In this exercise we ask at which share of B replaced by Ga the density of AlB3N4 (Amm2) reaches 4.8 g/cm³, within 0.1 g/cm³. We answer the question with PBE calculations in GPAW 26.7.0. You are limited to the settings 0, 33.3, 66.7 and 100 %, and no runs can be made at values in between.

The first calculation, at 0 %, yields 3.4 g/cm³. Run one took an extreme setting and fell short. Settings on one side are all that is left. Trying 33.3 % gives 4.3 g/cm³. If we draw a straight line through the two most recent results, it meets the target near 52 %. We therefore run at 66.7 %, the closest setting we can use, and get 4.8 g/cm³. The result is within the accepted tolerance, so we can stop.